This search asks which of 11 films with (100) faces reaches an ionisation energy of 5.706 eV, with a tolerance of 0.050 eV. The calculations use vdW-DF-cx in SIESTA and treat the candidates one by one. It is important to know that the atomic positions and cell shapes came from an earlier relaxation with PBE.

The band gap of each candidate is already known from earlier calculations, and the table below lists it.

| candidate | crystal structure | film | band gap (eV) |
|---|---|---|---|
| BaClF(100) | P4/nmm | 11.1 Å | 5.56 |
| Al4InSb5(100) | Imm2 | 8.9 Å | 0.88 |
| In4SeS5(100) | C2 | 14.6 Å | 0.50 |
| HfO2(100) | P4_2/nmc | 19.7 Å | 3.81 |
| KMgSb(100) | P4/nmm | 19.4 Å | 1.12 |
| Mg4ZnS5(100) | C2/m | 21.2 Å | 1.38 |
| In3AsP2(100) | I-4m2 | 4.3 Å | 1.71 |
| AlGa2SbAs2(100) | I-4m2 | 8.4 Å | 0.87 |
| SiGe(100) | Pmma | 5.9 Å, H-capped | 1.65 |
| ZrTiO4(100) | P-42_1m | 4.8 Å | 3.52 |
| Pb5Te4Se(100) | C2/m | 13.2 Å | 0.88 |

We can let earlier results guide the search. Among films with (100) faces, those with a larger band gap have mostly also shown a higher ionisation energy.

A first calculation for KMgSb(100) gives 3.368 eV. This is too low, so we next try a crystal with a larger band gap: BaClF(100), whose band gap is 5.56 eV. It gives 5.918 eV. This is too high, so we next try a crystal with a smaller band gap: HfO2(100), whose band gap is 3.81 eV. It gives 5.734 eV. With this result we have found the crystal we were after, and no further calculations are needed. In total, the search for 5.706 eV took three runs.